Search among crystals of space group I4/mmm for a target product of resistivity and mean free path

Among 13 crystals of space group I4/mmm, one with a product of resistivity and mean free path of 7.6 ×10⁻¹⁶ Ω m² is sought. The tolerance is 0.5 ×10⁻¹⁶ Ω m². Calculations use PBEsol in VASP and cover one candidate per run.

The following table gives the volume per atom of the candidates. These values come from earlier calculations.

```
candidate  volume per atom (Å³)
TiW2                       15.6
RbSe2                      32.7
CaCu2Si2                   15.8
Ti2MoN3                     9.5
Cu3Si                      11.5
SrRu2As2                   19.1
Hf2Au                      19.7
YPd2Si2                    16.6
YCo2Ge2                    15.3
Ti2MoCN2                    9.6
LuRu2Si2                   15.9
Al2Ni2Cu                   11.9
LuFe2B2C                   10.5
```

Earlier results for crystals of space group I4/mmm show a trend. Those with a larger volume per atom mostly have a larger product of resistivity and mean free path. This guides the choice of candidates.

1. The search starts with Cu3Si. The calculated product of resistivity and mean free path is 9.2 ×10⁻¹⁶ Ω m².
2. The value lies above the target. So the next candidate should have a smaller volume per atom. Ti2MoCN2 is chosen, at 9.6 Å³. Its result is 7.4 ×10⁻¹⁶ Ω m².

This crystal matches the target of 7.6 ×10⁻¹⁶ Ω m². The search is complete after two runs.